## Determination of the share of Cd replaced by Zn that sets the volume per atom of Cd3Se2S (R3)

At which share of Cd replaced by Zn does the volume per atom of Cd3Se2S (R3) come to 21.848 Å³, to within 0.200 Å³? Calculations with Stillinger-Weber in LAMMPS are used to find out. Calculations are available only at the following settings: 0, 16.7, 66.7, 83.3 and 100 %.

At 66.7 %, the calculated value is 23.360 Å³.

This is above the target. Since one run does not show which direction to take, a second run is made at 16.7 %. It gives 25.826 Å³.

A linear estimate from the last two points puts the target near 97 %. The run at 100 %, the closest available setting, gives 21.861 Å³.

This meets the target of 21.848 Å³ within the tolerance, and the search stops here.